We ask at which share of P replaced by Sb the longitudinal speed of sound of Na3P (I4/mmm) reaches 3.51 km/s, within 0.07 km/s, and answer this with PET-MAD-S 1.6 calculations in UPET. Calculations are available only at the following settings: 0, 33.3, 66.7 and 100 %.

The first run, at 66.7 %, gives 3.94 km/s.

This is too high, and a single run does not show which way to go, so a second run is made at 100 %. It gives 3.54 km/s.

With the result now inside the tolerance, the search ends. It required two runs in all.